Calculations with PBE+D3(BJ) in GPAW are carried out at several values of the strain along [11-20] under uniaxial stress until the density of Mo2TeSe3 (P3m1) lies within 0.01 g/cm³ of 7.39 g/cm³. Runs can be performed only at -2.4, -1.2, 0, +1.2 and +2.4 %.

A first run at -2.4 % gives 7.57 g/cm³. The search has so far produced a value that is too high. Because stretching a crystal usually lowers its density, it proceeds to 0 %, where the result is 7.45 g/cm³.

From the last two runs, a linear estimate puts the target at about +1.2 %. At +1.2 %, the nearest setting to this, the result is 7.39 g/cm³. The result meets the target within the tolerance, and the search stops here, after three runs.

All runs are summarised in the table below, in chronological order.

| strain (%) | density (g/cm³) |
|---|---|
| -2.4 | 7.57 |
| 0 | 7.45 |
| 1.2 | 7.39 |